Calculations in CP2K with PBE are used here. They should find the biaxial strain in the (0001) plane at which ZrSi2N4 (R3m) reaches a band gap of 2.20 eV, within 0.01 eV. The geometry was not relaxed here. That step used PBEsol beforehand. For this search, the available settings are 0, +1.2, +2.4 and +3.6 %. Values in between cannot be calculated.

Run one is at +3.6 %. It yields 2.25 eV.

The first run used the setting at one end of the range. Its result was too high. Only settings on one side remain, so +2.4 % comes next. It gives 2.20 eV. This is within the tolerance. The search ends.